Among 11 crystals that contain indium, I searched for one with a band gap of 1.90 eV, within 0.08 eV. The calculations used SCAN in VASP 6.6.1, one candidate per run. The structures were not relaxed with the method used here. That step was done with PBEsol.

The candidates and their known mean atomic mass:

| candidate | mean atomic mass (u) |
|---|---|
| YScInN3 (Cm) | 48.45 |
| Ce2InO2 (I4/mmm) | 85.41 |
| CaInTlN2 (Cm) | 77.46 |
| In2SbAs (P3m1) | 106.58 |
| GaInAsN (P3m1) | 68.37 |
| In2HgTe4 (I-4) | 134.38 |
| AlIn2Sb2N (I-4m2) | 85.69 |
| CsIn2Ag2As3 (P-4m2) | 100.38 |
| In3P2N (Imm2) | 70.07 |
| ScInO3 (R3c) | 41.55 |
| Al2Ga2InSb5 (Imm2) | 91.70 |

I went by a trend seen in earlier results for crystals that contain indium. Those with a higher mean atomic mass mostly have a smaller band gap.

I started with Ce2InO2, which gives 0.00 eV. That is too low. So the next candidate has a lower mean atomic mass: ScInO3, at 41.55 u. It gives 3.40 eV. The linear estimate from the last two results points to a mean atomic mass near 60.90 u. The closest remaining candidate is GaInAsN, with 68.37 u. Its result is 0.00 eV. From the last two runs, a linear estimate gives a mean atomic mass of roughly 53.38 u. YScInN3 has 48.45 u, the nearest of those left. The result is 1.40 eV. The short answer is that the search found nothing. In total it took four runs. Based on what we computed and on the search rule, the mean atomic mass we need lies between 41.55 u and 48.45 u. I went through the candidates we had not tried yet. None of them has a mean atomic mass in that range. The best we got was 1.40 eV, for YScInN3.